RbHgF3 (cubic perovskite): setting the band gap by means of the biaxial strain in the (001) plane

Which biaxial strain in the (001) plane brings the band gap of RbHgF3 (cubic perovskite) to 0.370 eV, within 0.004 eV, was established by successive WC calculations with PySCF. Before the calculations, the structures were relaxed with PBE. Calculations are available only at 0, +1, +2 and +3 %, so the search is confined to these settings.

A first run at 0 % produces 0.405 eV. With the first run placed at one end of the range of settings and its result too high, the remaining candidates all lay on one side, and the following run, at +1 %, gave 0.369 eV. This lies within the tolerance, and the search ended there.